Calculations with MACE-MPA-0 in MACE 0.3.16 were run on one candidate at a time to find which of 11 point defects in crystals that contain oxygen had a change in volume per atom of −2.159 %, within 0.300 %. Earlier calculations had already given distance to the site's neighbours for every candidate. These values are listed below.

```
candidate   crystal structure                      defect  mean distance to neighbours (Å)
TiSi2O6                  C222                     16.7% N                           1.6769
BeO                  P4_2/mnm  Au-doped, cell of 64 atoms                           2.1767
MgCdSn2O6                  R3                    12.5% Al                           1.9802
La2ScAlO6                 R-3  Ti-doped, cell of 40 atoms                           1.9869
ZnAlNO                 Pmc2_1  As-doped, cell of 32 atoms                           2.2907
Sr2FeRuO6               Fm-3m                     8.33% N                           1.9467
LaVO4                I4_1/amd                       25% W                           1.8244
TaVO5                  P4/nmm  Ge-doped, cell of 28 atoms                           1.7593
SrTi3Pb2O9               P4mm                     16.7% V                           1.9308
SiGeSn2O8                Immm   P-doped, cell of 24 atoms                           2.3188
MgZn5O6                    R3  Ga-doped, cell of 24 atoms                           1.9011
```

In earlier results for point defects in crystals that contain oxygen, a larger change in volume per atom was mostly found where the distance to the site's neighbours was larger. This trend guided the search.

Starting with Sr2FeRuO6 with 8.33% N, the result was 0.696 %. The result was above the target, so the next candidate had a smaller distance to the site's neighbours. This was LaVO4 with 25% W (1.8244 Å), which gave 1.899 %. The result for LaVO4 with 25% W did not follow the rule of thumb and moved away from the target. Distance to the site's neighbours was evidently not all that mattered, and further candidates were calculated. Being too high, the value called for a crystal with a smaller distance to the site's neighbours. TiSi2O6 with 16.7% N, at 1.6769 Å, was chosen and gave −2.253 %. With a result within the tolerance around the target of −2.159 %, this crystal was taken as the match after three runs.